Which of 10 crystals of space group Imm2 that contain sulfur has a band gap of 1.239 eV, within 0.100 eV? The band gap is calculated with LAK in VASP, one candidate at a time. All calculations use crystal structures relaxed previously with PBEsol.

The candidates and their known mean atomic masses are:

| candidate | mean atomic mass (u) |
|---|---|
| Mg3TeSeS | 52 |
| Ga2Sb2Te4SeS | 100 |
| Zn5TeSeS3 | 63 |
| Sn2SeS3 | 69 |
| WSnTe2S2 | 104 |
| Cd3TeSeS | 96 |
| In2Sb2Te4SeS | 109 |
| MgZn2S3 | 42 |
| Mg2Hg3S5 | 81 |
| Cd2SnTeS2 | 89 |

Earlier data on crystals of space group Imm2 that contain sulfur show that the band gap is mostly smaller where the mean atomic mass is higher. This holds for crystals of space group Imm2 that contain sulfur and directs the search. First, Cd2SnTeS2 is calculated: 0.000 eV. The target lies above this value, so Sn2SeS3, at a lower mean atomic mass of 69 u, is calculated next: 1.203 eV. The crystal matches the target of 1.239 eV. The search ends after two runs.